### Target density of Si3GeC4 (Pmm2) and the corresponding pressure

The aim is to establish, by rev-vdW-DF2 calculations in VASP, the pressure at which the density of Si3GeC4 (Pmm2) equals 3.762 g/cm³ to within 0.007 g/cm³. Only the settings 0, 1, 2 and 4 GPa are available for calculation.

Starting at 2 GPa, the value obtained is 3.815 g/cm³.

The result stands too high, and pressure raises the density. On that basis 0 GPa is chosen next and gives 3.745 g/cm³.

The results at 0 GPa and 2 GPa straddle the target. A run at 1 GPa, in between, gives 3.781 g/cm³.

No available setting is acceptable. The results for 0 GPa and 1 GPa, adjacent in the range, lie either side of the target of 3.762 g/cm³ but both outside tolerance. 0 GPa gives the nearer value, 3.745 g/cm³, and linear interpolation suggests about 0.5 GPa.